# Setting the lattice parameter a of RbPbI2Br (Pmmm) by adjustment of pressure

The task is to determine the pressure at which the lattice parameter a of RbPbI2Br (Pmmm) reaches 4.0706 Å, within 0.0300 Å. This is addressed by calculations with PBE+D3(BJ) in SIESTA 5.4.2. Calculations are available only at the following settings: 0, 2, 4 and 8 GPa.

The search begins at 8 GPa, which gives 3.7945 Å. At this stage the result is too low. It is known that pressure usually shortens the lattice parameters. The search therefore moves to 2 GPa, where the value is 4.1689 Å. A straight line through the last two runs reaches the target at about 3.6 GPa. The nearest available setting is 4 GPa, which gives 4.0103 Å. The target of 4.0706 Å lies between the results for the neighbouring settings 2 GPa and 4 GPa, but neither result is within the tolerance. The closest is 4 GPa, with 4.0103 Å. A straight line between the two results reaches the target at about 3.2 GPa.

The runs described above are listed below in the order in which they were made.

```
pressure (GPa),a (Å)
8,3.7945
2,4.1689
4,4.0103
```